Find the pressure for which the minimum direct gap of ScAlGaInO6 (Cm) equals 4.73 eV, within 0.02 eV. The calculations use HSE06 and run in VASP. Before these calculations, the structures had been relaxed with PBE. Only the following settings can be computed: 0, 2.5, 5 and 7.5 GPa.

Start with 0 GPa. The calculation returns 4.38 eV. Since the first run sits at the end of the range and gives a value that is too low, only one direction is open. We try 5 GPa. This gives 4.65 eV. By a linear estimate, the target is reached at about 6.5 GPa. We take 7.5 GPa, the nearest setting. The run gives 4.74 eV. The result lies within the tolerance. We are done after three runs.

The next table sums up every run described above. The order is the order of the runs.

| pressure (GPa) | minimum direct gap (eV) |
|---|---|
| 0 | 4.38 |
| 5 | 4.65 |
| 7.5 | 4.74 |